**LiNbO3 (R-3): thickness of a film with (0001) faces required for a given minimum direct gap**

Question: at which thickness of a film with (0001) faces does the minimum direct gap of LiNbO3 (R-3) reach 4.442 eV, within 0.002 eV? Answered by calculations with r2SCAN in the unnamed plane-wave code. Runs can be made only at 4.7, 9.5, 14.2 and 18.9 Å.

At 9.5 Å, the first run gives 4.508 eV.
Since the value is too high and one run cannot show the direction, the next run is at 18.9 Å. It gives 4.438 eV.
Between 9.5 Å and 18.9 Å the result crosses the target. Run at 14.2 Å: 4.442 eV.
This is within the tolerance, and the search ends.

The following table gives every run above, in chronological order.

\begin{tabular}{lr}
\hline
thickness (Å) & minimum direct gap (eV) \\
\hline
9.5 & 4.508 \\
18.9 & 4.438 \\
14.2 & 4.442 \\
\hline
\end{tabular}